### A hunt through crystals that contain selenium for a given band gap

Among 13 crystals that contain selenium, we seek one whose band gap is 1.07 eV, within 0.08 eV. Calculations with PBEsol+D3(BJ) in GPAW 26.7.0 check the candidates one at a time. The crystal structures were relaxed beforehand with a different method, HSE06.

The table below gives the mean atomic mass of each candidate, which is known in advance.

| candidate | structure | mean atomic mass (u) |
|---|---|---|
| Na3SbSe4 | I-43m | 63.3 |
| SnSeS | I2_12_12_1 | 76.6 |
| Mg2Cd3Te3Se2 | Cm | 92.7 |
| Cu2SiSeS2 | Imm2 | 49.7 |
| Mg3ZnSe2S2 | Pm | 45.0 |
| GeSe2 | P4_12_12 | 76.9 |
| ZnAl2Se4 | I-42m | 62.2 |
| InCdAgSe3 | Cm | 95.3 |
| MgAg2SnSe4 | I-42m | 84.3 |
| Mg3ZnSe4 | P-43m | 56.8 |
| Na3AsSe4 | I-43m | 57.5 |
| CuAgHgSiSe4 | I-4 | 89.5 |
| SnSe2 | I-42d | 92.2 |

A rule of thumb guides the next pick. In earlier results for crystals that contain selenium, those with a higher mean atomic mass mostly have a smaller band gap.

We start with Mg2Cd3Te3Se2. The result is 0.97 eV.

That is too low. So the next crystal should have a lower mean atomic mass. We pick CuAgHgSiSe4, with 89.5 u. It gives 0.00 eV.

CuAgHgSiSe4 breaks the rule of thumb. Its result is further from the target. Other things besides the mean atomic mass matter. The search continues. To bring the value up, we need a lower mean atomic mass. Na3SbSe4 has 63.3 u and gives 1.04 eV.

This is the crystal the search was looking for.